To find the strain along [0001] under uniaxial stress that brings the volume per atom of CoPd (WC type) to 13.055 Å³ within 0.010 Å³, a series of r2SCAN calculations was run in VASP. Calculations are, however, available only at -1.5, -0.75, 0, +0.75 and +1.5 %, so the answer must be drawn from these settings alone.

The first run, at 0 %, gives 13.108 Å³.

Because stretching a crystal usually gives it more volume, a value that is too high indicates which side of the range to explore. The next run, at -0.75 %, yields 13.060 Å³. This falls within the tolerance, and the search concludes after two runs.